Which strain along [001] under uniaxial stress brings the transverse strain of Tl2BiSb (P4/mmm) to -0.36 %, within 0.08 %? Calculations with PET-OMAD-S in UPET can answer this. Calculations can only be run at the following settings: -2, -1, +1 and +2 %.

At +2 %, the calculation gives -0.76 %.

At this point the result is too low. It is known that a crystal that is stretched in one direction usually shrinks across it, so the search moves to +1 %. This gives -0.42 %.

The target is met at +1 %, where the calculation gives -0.42 %. In total, two runs were made.